I looked for a crystal among 12 crystals of space group I-4 whose mean nearest-neighbour distance is 2.29 Å, allowing 0.03 Å either way, using LDA in Quantum ESPRESSO on one candidate at a time.

For each candidate the table gives the known mean atomic mass.

```
candidate	mean atomic mass (u)
TiSi5N8	21.45
BaSrMo2O8	45.40
Si5GeN8	23.22
Ga2CdS4	54.30
In2HgSe4	106.59
ZrSi5N8	24.55
Hf2SiGeO8	48.81
Ga2HgS4	66.90
Ca2TiGeN4	32.09
GaPO4	27.45
HfSi5N8	30.78
AlInHgSe4	94.04
```

For crystals of space group I-4, earlier results suggest that the mean nearest-neighbour distance is mostly larger when the mean atomic mass is higher. I pick the next candidate with this in mind.

Starting with BaSrMo2O8, I obtain a mean nearest-neighbour distance of 1.91 Å. Too low, so I move to a higher mean atomic mass and pick Ga2HgS4 (66.90 u). The result is 2.30 Å. This is the crystal I was looking for.